The question addressed here is what pressure gives Ti (P6/mmm) a volume per atom of 15.933 Å³, within 0.070 Å³. It is answered by a sequence of PBEsol calculations in the unnamed code. Calculations are available only at the following settings: 0, 4, 8 and 12 GPa.

At 0 GPa, the initial calculation yields 16.472 Å³. So far the result is too high. It is known that pressure lowers the volume per atom. The search therefore moves to 8 GPa, which yields 15.509 Å³.

A straight line through the last two runs reaches the target at about 4.5 GPa. The nearest available setting is 4 GPa, which gives 15.960 Å³. This is close enough to the target of 15.933 Å³ to satisfy the tolerance. The search therefore ends, having required three runs.